An electron affinity of 3.860 eV, within 0.100 eV, is sought among 13 films that contain iodine. For this purpose, the candidates are calculated individually with VASP at the r2SCAN level. The candidates are listed below together with their mean nearest-neighbour distance, taken from earlier calculations.

| candidate | crystal structure | film | mean nearest-neighbour distance (Å) |
|---|---|---|---|
| Cs2PtI6(111) | Fm-3m | 13.0 Å | 2.9926 |
| Au4IN(100) | I-4m2 | 7.2 Å | 2.1737 |
| RbKIBr(110) | P4/mmm | 3.5 Å | 3.4988 |
| CsTlICl(110) | P4mm | 13.7 Å | 3.1642 |
| SrZrPI(11-20) | R3m | 4.0 Å | 2.7309 |
| Rb2ICl(110) | P4/mmm | 8.8 Å | 3.4720 |
| CsICl2(10-10) | R-3m | 5.4 Å | 2.8008 |
| AuTeI(001) | P2_1/c | 7.1 Å | 2.6310 |
| InI(001) | Cmcm | 4.7 Å | 3.1581 |
| Cs2ZrI6(111) | Fm-3m | 6.7 Å | 3.1190 |
| Ca2PI(11-20) | R-3m | 17.2 Å | 2.9303 |
| CsI3(001) | Pnma | 15.1 Å | 3.1527 |
| TlI(110) | CsCl type | 8.9 Å | 3.5996 |

Candidates were chosen with reference to earlier results for films that contain iodine, which show that a larger mean nearest-neighbour distance mostly goes with a smaller electron affinity.

The search is started with Cs2PtI6(111), which gives 4.671 eV. This result is too high, so a crystal with a larger mean nearest-neighbour distance is taken next: CsTlICl(110), with a mean nearest-neighbour distance of 3.1642 Å. It gives 1.734 eV. Assuming a linear relation between the last two points, the target corresponds to a mean nearest-neighbour distance of roughly 3.0400 Å. Among the candidates left, Cs2ZrI6(111) is closest at 3.1190 Å, and it yields 3.662 eV. A mean nearest-neighbour distance between 2.9926 Å and 3.1190 Å is indicated by the search rule together with the results obtained so far. Since no untried candidate has a mean nearest-neighbour distance within these bounds, no further calculations were carried out. The closest result, 3.662 eV, was obtained for Cs2ZrI6(111).